Here we search for the thickness of a film with (10-10) faces that brings the surface energy of V2AlC (P6_3/mmc) to 2.783 J/m² within 0.010 J/m², using PBE in VASP 6.6.1. The available settings are 5, 7.6, 10.1 and 12.6 Å, and no others can be used for a run.

Our first calculation is at 7.6 Å. It gives 3.040 J/m².

We are above the target and need a second point to find the direction. At 5 Å the result is 2.784 J/m². With this, we are within the tolerance of the target, and no further runs are needed.